Take Co2P (antifluorite). Which biaxial strain in the (001) plane gives it a density of 7.508 g/cm³, to within 0.010 g/cm³? We'll find out by running LDA in GPAW 26.7.0. We can't pick any setting we like. We can run at 0, +0.75, +1.5 and +2.25 %, and only there.

Let's begin at 0 %. We get 7.591 g/cm³. Right now we are too high. Here is the physics: stretching a crystal usually lowers its density. That points to +0.75 %. The result is 7.513 g/cm³. Close enough to 7.508 g/cm³. We can stop.